The target is a density of 4.66 g/cm³ for LaCl3 (P6_3/m), with a tolerance of 0.04 g/cm³. The pressure is varied, and each setting is calculated with PBEsol in VASP 6.6.1. Only the values 0, 2, 4, 6 and 8 GPa can be sampled in the calculations.

The starting point is 0 GPa. It gives 3.95 g/cm³. The value so far is too low. We know that pressure raises the density. The next run therefore used 4 GPa. It gave 4.34 g/cm³. A linear estimate from the last two runs puts the target near 7.3 GPa. The closest setting is 8 GPa. It gives 4.66 g/cm³. This value is close enough to the target. The search is complete after three runs.